This page follows a search among 13 crystals that contain tantalum for a density of states near the Fermi level of 0.385 states/eV per atom, within 0.020 states/eV per atom. Each candidate gets its own r2SCAN calculation in VASP. The crystal structures used here are relaxed beforehand with PBEsol.

The table lists the mean atomic mass of each candidate, which is already known.

| candidate | structure | mean atomic mass (u) |
|---|---|---|
| Hf2TiTaSi4 | Pmmm | 87.3 |
| Ta2Si3Ge | C2 | 86.5 |
| TiTaVC3 | I4mm | 52.6 |
| Ti2Ta | cubic Laves | 92.2 |
| ScTaP2 | P-3m1 | 72.0 |
| Ta3W4 | I4mm | 182.6 |
| Li2TaNbSe6 | R-3 | 76.2 |
| ScTaZnRe | F-43m | 119.4 |
| TaWMoP3 | Amm2 | 92.3 |
| Ta2WMo | Immm | 160.4 |
| HfTaSi2 | Immm | 103.9 |
| TaN | rock salt | 97.5 |
| Ti2Ta2NbIr5 | P4/mmm | 151.2 |

For crystals that contain tantalum, earlier results link a higher mean atomic mass to a higher density of states near the Fermi level in most cases, and we pick candidates accordingly.

Our first calculation, for Ta2WMo, yields 0.696 states/eV per atom.

We need a lower result, so we take ScTaZnRe, with a lower mean atomic mass of 119.4 u. The calculation gives 0.564 states/eV per atom.

From the last two points, a straight line gave about 63.8 u for the mean atomic mass at the target. ScTaP2, with 72.0 u, was nearest among those left and gave 0.307 states/eV per atom.

Fitting a straight line to the last two results gives about 86.4 u for the mean atomic mass. The closest candidate left is Ta2Si3Ge (86.5 u), which yields 0.289 states/eV per atom.

Ta2Si3Ge moves the result away from the target, which shows the limits of the mean atomic mass as a guide. We need a higher result, so we take TaN, with a higher mean atomic mass of 97.5 u. The calculation gives 0.390 states/eV per atom.

TaN meets the target with 0.390 states/eV per atom, after five runs.